**How the biaxial strain in its plane was adjusted to set the mean nearest-neighbour distance of WS2 (single layer)**

In this example we wanted to know at which biaxial strain in its plane the mean nearest-neighbour distance of WS2 (single layer) reached 2.4155 Å, within 0.0020 Å. We answered this with PBEsol calculations in Quantum ESPRESSO. We restricted ourselves to 0, +1.2, +2.4 and +4.8 %, because no calculations could be carried out at any other setting.

As a starting point we chose +1.2 %. The result was 2.4072 Å.

At this point the value was too low. We knew that stretching a crystal usually moves its atoms apart, so we chose +2.4 % as the next setting, on the side that this pointed to. It gave 2.4153 Å. This met the target of 2.4155 Å within the tolerance, so we stopped.